At what strain along [001] under uniaxial stress does the uniaxial stress of Fe3Pt (Cu3Au type) reach 0.87 GPa, to within 0.10 GPa? Calculations with PET-OMat-S in UPET 0.3.1 answer the question. The choice is limited, as the calculations can be carried out only at -2, -1, +1 and +2 %.

We begin at +2 %, which yields 1.33 GPa. Because more stretching needs more tensile stress, a value that is too high points towards -1 %. Running that setting yields -0.35 GPa. On a straight line through the last two points, the target falls at about +1.2 %. The closest setting we can use is +1 %, and it yields 0.59 GPa. No available setting hits the target. The neighbouring settings +1 % and +2 % bracket 0.87 GPa, yet both miss it by more than the tolerance allows. The nearest result comes from +1 %, with 0.59 GPa. Interpolating linearly between them puts the target at roughly +1.4 %.